Task: find the pressure at which the volume per atom of CsSnI2Cl (P4/mmm) reaches 38.35 Å³, within 0.30 Å³. Each run calculates the volume per atom with PBE in GPAW. Each run must use one of the following settings: 0, 1, 2 and 4 GPa.

The search starts at 0 GPa with a result of 44.88 Å³. With the value too high, the search moves toward 2 GPa because pressure lowers the volume per atom. That run gives 40.92 Å³.

The last two runs give a linear estimate of about 3.3 GPa, so the next run is at 4 GPa, the nearest available setting. It gives 38.29 Å³. The tolerance is met, which completes the search after three runs.